Searching among point defects in crystals that contain arsenic for a target change in volume per atom

The task is to find, among 13 point defects in crystals that contain arsenic, a crystal whose change in volume per atom is 2.40 %, within 0.20 %. Each candidate is calculated in turn with PBEsol as implemented in the unnamed plane-wave code. The distance to the site's neighbours of each candidate is known from earlier calculations and is listed in the following table.

```
candidate      crystal structure                                                               defect  mean distance to neighbours (Å)
NiAs                      Cmc2_1                                           Si-doped, cell of 36 atoms                             2.32
Ga4As3P                     Amm2  Se-doped, −1.5% biaxial strain in the (001) plane, cell of 32 atoms                             2.52
ZnSnAs2                    I-42d                                           Ge-doped, cell of 32 atoms                             2.53
Ga5As3P2                     R3m                                            N-doped, cell of 40 atoms                             2.09
CdGeAs2                    I-42d                                           Te-doped, cell of 32 atoms                             2.77
LaAsO4                    I4_1/a                                            P-doped, cell of 60 atoms                             1.56
Zn2Sn2Sb3As                   C2                                           In-doped, cell of 32 atoms                             2.76
Al8SbAs7                      C2                                                             14.3% Sn                             2.64
Cs4CdAsP                     R3m                                           Li-doped, cell of 28 atoms                             2.40
Al2Ga2InAs5                  R3m                                           Sn-doped, cell of 40 atoms                             2.61
Ga6InSb5As2                  R3m                                                               20% Se                             2.55
Al3In3SbAs3P2               P31m                                           Sn-doped, cell of 36 atoms                             2.70
Zn2GeSnAs4                   I-4                                           Si-doped, cell of 40 atoms                             2.39
```

In point defects in crystals that contain arsenic, as earlier results show, those with a larger distance to the site's neighbours mostly also have a larger change in volume per atom. The search is directed accordingly.

The first candidate is N-doped Ga5As3P2, with a change in volume per atom of -2.43 %. The result lies below the target. Moving to a larger distance to the site's neighbours, we calculate In-doped Zn2Sn2Sb3As (distance to the site's neighbours 2.76 Å) and find -0.54 %. Because this is too low, the search moves to Te-doped CdGeAs2, a crystal with a larger distance to the site's neighbours of 2.77 Å. Its result is 2.33 %. The search thus ends with this crystal, which meets the target within the tolerance.